Using PBE in the unnamed plane-wave code, we calculate the effective hole mass of 8 crystals that contain aluminium one by one until one reaches 0.47 mₑ within 0.08 mₑ. Earlier calculations have already provided the minimum direct gap of every candidate:

```
candidate    structure  minimum direct gap (eV)
Al3InO6             R3                      3.6
TaNbAl2N4O2         P1                      2.9
Al2Ga2AsP3        Fmm2                      1.6
Al2InAs2P         Imm2                      1.3
YAlO3             Imma                      4.4
YAlIn2N4            Cm                      0.9
LuSc2AlO6           R3                      4.5
Sc3AlInN5          R3m                      1.7
```

Among crystals that contain aluminium, a larger minimum direct gap has mostly gone with a larger effective hole mass in earlier results, and the choice follows this.

We start with TaNbAl2N4O2. Its effective hole mass comes out as 2.29 mₑ.

Too high. We move to a smaller minimum direct gap and take Al2InAs2P (1.3 eV), which gives 0.20 mₑ.

A linear estimate from the last two results places the target near a minimum direct gap of 1.5 eV. The closest remaining candidate is Al2Ga2AsP3, at 1.6 eV, which gives 0.25 mₑ.

This is too low, so next is a crystal with a larger minimum direct gap: Sc3AlInN5, with 1.7 eV. It gives 0.61 mₑ.

The search has ended without a match. The results so far and the search rule put the wanted minimum direct gap between 1.6 eV and 1.7 eV, but no untried candidate falls in that range. The closest result came from Sc3AlInN5, with 0.61 mₑ.